The aim was to identify which of 9 crystals of space group P-3m1 had a formation energy of −0.66 eV/atom within 0.10 eV/atom. Candidates were calculated one after the other with SCAN in VASP.

Values of the mean nearest-neighbour distance from earlier calculations were available for all candidates and are given below.

| candidate | mean nearest-neighbour distance (Å) |
|---|---|
| LaLuAl2O6 | 1.935 |
| TiTaC | 2.154 |
| Pt3Si2 | 2.436 |
| Ag2PtF6 | 2.077 |
| LaScAl2O6 | 1.927 |
| Li2InRhO4 | 1.857 |
| Li2GaRhO4 | 1.832 |
| Li2AlRhO4 | 1.819 |
| CsMo2BiO8 | 1.927 |

Among crystals of space group P-3m1, a larger mean nearest-neighbour distance had mostly gone with a higher formation energy in earlier results, and this was used to select the next candidate.

The search started with Li2AlRhO4 and obtained −2.06 eV/atom. This result was too low, so a crystal with a larger mean nearest-neighbour distance was taken next: Ag2PtF6, with 2.077 Å, gave −1.43 eV/atom. The last two results, joined by a straight line, pointed to a mean nearest-neighbour distance of about 2.392 Å. Among those left, Pt3Si2 was closest at 2.436 Å, and it gave −0.67 eV/atom. The search among crystals ended here, as this candidate matched the target within the tolerance.